**Adjusting the pressure to set the lattice parameter a of ZnBeGe2N4 (I-4)**

The question was at which pressure the lattice parameter a of ZnBeGe2N4 (I-4) would reach 4.330 Å, within 0.002 Å. Calculations with r2SCAN in the unnamed code were used to answer it. Only the settings 0, 1.5, 3 and 4.5 GPa were open to calculation.

The first run, at 0 GPa, gave 4.352 Å.
The value obtained so far was too high. Since pressure usually shortens the lattice parameters, the next run used 1.5 GPa, which gave 4.340 Å.
A straight line through the two most recent runs met the target at roughly 2.7 GPa. Since 3 GPa was the nearest available setting, it was taken next. It gave 4.329 Å.
This result met the target of 4.330 Å within the tolerance, which ended the search after three runs.